The task is to find, among 15 crystals that contain potassium, one with a maximum zone-centre phonon frequency without LO shift of 951.2 cm⁻¹, within 40.0 cm⁻¹. Candidates are calculated one by one with r2SCAN in the unnamed code. The mean nearest-neighbour distance of every candidate has been calculated before. These values appear in the table.

| candidate | structure | mean nearest-neighbour distance (Å) |
|---|---|---|
| K2PtC2 | P-3m1 | 2.10 |
| KNaTa2O6 | P4/mmm | 2.14 |
| KYS2 | R-3m | 2.87 |
| KLaZr2O6 | P4/mmm | 2.23 |
| KLaZrTiO6 | P2/m | 2.12 |
| CsKNb2O6 | R3m | 2.06 |
| K2MgH4 | I4/mmm | 2.23 |
| ThK2F6 | P-62m | 2.41 |
| KCl | rock salt | 3.15 |
| K2TaNbO6 | Fm-3m | 2.16 |
| K2CrO4 | Cmcm | 1.95 |
| K4PI | R-3m | 3.27 |
| KNi2Se2 | I4/mmm | 2.56 |
| KIn2Cl3 | Immm | 3.14 |
| K2TaVO6 | P4/mmm | 2.08 |

The choice is guided by earlier results. For crystals that contain potassium, a larger mean nearest-neighbour distance mostly means a lower maximum zone-centre phonon frequency without LO shift.

We start with KNaTa2O6, which gives 884.8 cm⁻¹.

Too low. Next comes K2TaVO6, whose mean nearest-neighbour distance is smaller at 2.08 Å. Its result is 791.8 cm⁻¹.

Contrary to the rule of thumb, K2TaVO6 moved the result away from the target. The mean nearest-neighbour distance does not account for everything. More candidates follow. Since the result is too low, the next choice is K2CrO4, with a smaller mean nearest-neighbour distance of 1.95 Å. The calculation gives 964.0 cm⁻¹.

The result matches the target within the tolerance. The search ends with this crystal after three runs.